The question here is which of 12 crystals of space group R-3m that contain platinum has a shear modulus of 91 GPa, within 3 GPa, where the shear modulus is calculated with PET-OMat-S in UPET one candidate at a time. Below is the formation energy of every candidate as obtained in earlier calculations.

```
candidate   formation energy (eV/atom)
Co2Ni2Pt                          0.04
Li2Mg4NiPt                       -0.38
CoNiPt2                          -0.06
Sc4GaPt3                         -1.07
LaPt2Si                          -1.03
Al2Co5Pt                         -0.25
FeCoPt2                          -0.09
Li2NiAg4Pt                       -0.11
Sr2PdPt3                         -0.81
Li2Zn4NiPt                       -0.41
AgPt                             -0.06
Sc4Ga2PtIr                       -0.85
```

To pick candidates, we rely on what earlier results for crystals of space group R-3m that contain platinum show: those with a higher formation energy mostly also have a higher shear modulus. The first candidate is Sc4Ga2PtIr, and its shear modulus comes out as 39 GPa. Because the result is too low, we choose FeCoPt2 next, whose formation energy of -0.09 eV/atom is higher. Its value is 91 GPa. That matches the target of 91 GPa closely enough, and this crystal is the one the search was after.